### Finding the biaxial strain in the (110) plane that gives Hf2SiSnO8 (I-4m2) a wanted mean nearest-neighbour distance

Question: at what biaxial strain in the (110) plane is the mean nearest-neighbour distance of Hf2SiSnO8 (I-4m2) equal to 1.8236 Å, within 0.0010 Å? Method: PET-OMAD-S calculations with UPET. Only the settings -4.5, -3, -1.5 and 0 % are available for runs.

The first run, at 0 %, gives 1.8378 Å.

Because stretching a crystal usually moves its atoms apart, a value that is too high points to -3 %. That run gives 1.8232 Å. The result is within the tolerance, so no more runs are needed. The search took two runs.